**Matching a required transverse speed of sound within a set of crystals that contain carbon**

This record covers a search among 11 crystals that contain carbon for a transverse speed of sound of 4.47 km/s within 0.08 km/s. The transverse speed of sound of each candidate was calculated individually, using PET-MAD-S 1.6 in UPET 0.3.1. From earlier calculations, the volume per atom was available for every candidate:

<table>
<tr><th>candidate</th><th>structure</th><th>volume per atom (Å³)</th></tr>
<tr><td>Ti3Al2WC2</td><td>P3m1</td><td>13.613</td></tr>
<tr><td>TaVC</td><td>P3m1</td><td>12.370</td></tr>
<tr><td>Na2Mg2CS</td><td>P4mm</td><td>18.235</td></tr>
<tr><td>Hf2VCN2</td><td>P3m1</td><td>10.925</td></tr>
<tr><td>Si7SnC8</td><td>P3m1</td><td>11.061</td></tr>
<tr><td>V2C</td><td>CdI2 type</td><td>10.749</td></tr>
<tr><td>Pb4CI4</td><td>I4/mmm</td><td>31.968</td></tr>
<tr><td>Ti4AlBiC2</td><td>P-6m2</td><td>14.958</td></tr>
<tr><td>Hf3Mo3CN5</td><td>P2/m</td><td>10.982</td></tr>
<tr><td>Zr2HfCN2</td><td>I4/mmm</td><td>12.263</td></tr>
<tr><td>Ge2Sn3C</td><td>Cm</td><td>24.010</td></tr>
</table>

The candidates were ordered using a trend found in earlier results for crystals that contain carbon: those with a larger volume per atom mostly had a lower transverse speed of sound.

A first calculation for Ge2Sn3C returned 2.35 km/s. Since the value fell short of the target, Ti3Al2WC2 was chosen for its smaller volume per atom of 13.613 Å³. The result was 4.34 km/s. By linear estimate, the target corresponded to a volume per atom of about 12.934 Å³. TaVC was the closest remaining match at 12.370 Å³ and gave 3.28 km/s. The result for TaVC moved away from the target, contrary to the rule of thumb, so the volume per atom was not all that counted. The search continued. To bring the value up, a smaller volume per atom was needed. V2C, at 10.749 Å³, was calculated and returned 4.47 km/s. This crystal satisfied the criterion, and the search was closed.